Using VASP 6.6.1 and r2SCAN, a series of runs was performed on BaSr2Sn3O9 (P4/mmm) to locate the biaxial strain in the (001) plane at which its minimum direct gap equals 2.72 eV within 0.03 eV. The crystal structures used here had previously been relaxed with PBEsol. Calculations are available only at -1.6, -0.8, 0, +0.8 and +1.6 %.

The first run, at +0.8 %, gives 2.57 eV. The value is too low. To establish which way to move, a further run is made at +1.6 %, with the result 2.41 eV.

From a linear estimate based on the last two runs, about +0.05 % is expected to give the target. The calculation is therefore run at 0 % and returns 2.72 eV. The result is within the tolerance, so no further runs are needed. The search required three runs in total.